Finding the biaxial strain in the (001) plane that gives CsCSN (Pnma) a chosen density

The aim is to find the biaxial strain in the (001) plane at which CsCSN (Pnma) has a density of 3.132 g/cm³, within 0.004 g/cm³. The runs were made with PBEsol in Quantum ESPRESSO. Calculations can be run only at the settings -1, -0.5, 0, +0.5 and +1 %, so the answer has to be taken from among these values.

A first run is made at 0 %. It gives 3.112 g/cm³.

It is known that stretching a crystal usually lowers its density. As the value obtained so far is too low, the search moves to -0.5 %, and the result there is 3.131 g/cm³.

This is close enough to the target to fall within the tolerance, and the search finishes with two runs.